The target is a maximum gap near the Fermi level of 0.802 eV, within 0.050 eV, among 13 beryllium-doped crystals. Each candidate is calculated in turn with PBEsol, using GPAW. From earlier calculations, the change in volume per atom of every candidate is already known:

| candidate | crystal structure | defect | change in volume (%) |
|---|---|---|---|
| Ga3As2P | P3m1 | Be-doped, cell of 24 atoms | -2.60 |
| Al5As4P | I-4m2 | Be-doped, cell of 50 atoms | -1.09 |
| GaAlAs2 | P3m1 | Be-doped, cell of 36 atoms | -1.62 |
| AlGa4As5 | I-4 | Be-doped, cell of 40 atoms | -1.53 |
| Ga2InAs3 | Pmm2 | Be-doped, cell of 24 atoms | -2.88 |
| Li3BS3 | Pnma | Be-doped, cell of 28 atoms | -0.62 |
| CuBS2 | I-42d | Be-doped, cell of 32 atoms | 1.63 |
| Al6As5P | P3m1 | Be-doped, cell of 36 atoms | -1.55 |
| AlGa3Sb2As2 | P-4m2 | Be-doped, cell of 32 atoms | -1.99 |
| GaAs | wurtzite | Be-doped, cell of 36 atoms | -1.74 |
| AlAs | zinc blende | Be-doped, cell of 32 atoms | -1.74 |
| AlGaIn2As4 | I-4 | Be-doped, cell of 32 atoms | -1.85 |
| GaAl3As4 | P-43m | Be-doped, cell of 32 atoms | -1.79 |

In earlier results for beryllium-doped crystals, crystals whose change in volume per atom is larger mostly had a larger maximum gap near the Fermi level. The search follows this rule within the family.

Starting with Be-doped Al6As5P gives 1.083 eV. With the result too high, Be-doped AlGa3Sb2As2 is chosen for its smaller change in volume per atom of -1.99 %. It returns 0.412 eV. Since the result falls short of the target, Be-doped GaAlAs2 follows, its change in volume per atom being larger at -1.62 %. The result is 0.833 eV. This crystal matches the target of 0.802 eV and is the one that was looked for. The search ends after three runs.